### Identification of a crystal with a specified formation energy among crystals that contain barium

Among 10 crystals that contain barium, a crystal is sought whose formation energy is -1.685 eV/atom, to within 0.080 eV/atom. For this purpose the formation energy is calculated candidate by candidate with PBEsol using VASP 6.6.1.

For each candidate, the volume per atom has already been calculated. The values are given below.

| candidate | structure | volume per atom (Å³) |
|---|---|---|
| Ba2Ca2HgPd3O8 | P4/mmm | 15.73 |
| Ba2HfTiO6 | P4mm | 13.61 |
| BaCaTiNbO6 | Pmmm | 12.58 |
| BaSrZr2O6 | Amm2 | 14.43 |
| BaIrPbO4 | I4mm | 14.46 |
| BaMn4O8 | R-3m | 13.21 |
| Ba2RuPbO6 | P4/mmm | 14.65 |
| Ba2TiSnO6 | P4mm | 13.51 |
| Ba3CaRu2S9 | P-3m1 | 22.49 |
| Ba2TiMoO6 | P4/mmm | 12.82 |

The selection makes use of the observation, from earlier results for crystals that contain barium, that a larger volume per atom is mostly accompanied by a higher formation energy. The first candidate is Ba3CaRu2S9, for which a formation energy of -1.097 eV/atom is obtained. This result is too high, so a crystal with a smaller volume per atom is taken next: Ba2RuPbO6, with a volume per atom of 14.65 Å³. It gives -1.780 eV/atom. A linear estimate from the last two results puts the target at a volume per atom of about 15.74 Å³. The closest remaining candidate is Ba2Ca2HgPd3O8 (15.73 Å³), for which -1.666 eV/atom is obtained. Since this value lies within the tolerance, the crystal is identified as the one that was sought, three runs having been made in all.